This search determines the biaxial strain in the (10-10) plane that gives SrAu2SnO4 (P-3m1) a volume per atom of 16.707 Å³ within 0.010 Å³. Each run is an LDA calculation in VASP 6.6.1. Only the following settings can be computed: 0, +1.2, +2.4 and +3.6 %.

At +2.4 %, the first calculation gives 16.667 Å³.

The next run uses +3.6 % and gives 16.734 Å³. It was chosen because the value so far is too low and stretching a crystal usually gives it more volume.

Between +2.4 % and +3.6 % no further setting is available, and the target of 16.707 Å³ falls between their results. Neither is close enough. +3.6 % comes nearest with 16.734 Å³. A linear estimate puts the target at roughly +3.1 %.